Which biaxial strain in the (10-10) plane gives Mn3Ge (P6_3/mmc) a net spin moment per atom of 1.35 μB, to within 0.01 μB? We find out by calculating with PBE in VASP. The runs are limited to 0, +1.2, +2.4 and +3.6 %, and nothing in between.

We begin with 0 %, which gives 1.22 μB. Starting at an end of the range, we get a value that is too low. That leaves one direction to search in. +2.4 % comes next and gives 1.33 μB. The value moves toward the target without reaching it. We step further to +3.6 % and get 1.35 μB. That is within the tolerance, so we stop here after three runs.